Finding the strain along [0001] under uniaxial stress that gives Al3AsP2 (P3m1) a chosen mean nearest-neighbour distance

The aim is to set the strain along [0001] under uniaxial stress so that Al3AsP2 (P3m1) reaches a mean nearest-neighbour distance of 2.3820 Å, to within 0.0010 Å. Calculations with PBEsol in VASP are used for this. We can only run the calculations at -1.5, -0.75, 0, +0.75 and +1.5 %.

A first calculation at +1.5 % gives 2.3954 Å. So far the value is too high. Since stretching a crystal usually moves its atoms apart, the search moves to +0.75 %. The result is 2.3887 Å.

On a straight line through the last two results, the target lies at about 0.00 %. At 0 %, the nearest available setting, we get 2.3822 Å. That is close enough to 2.3820 Å. The search stops after three runs.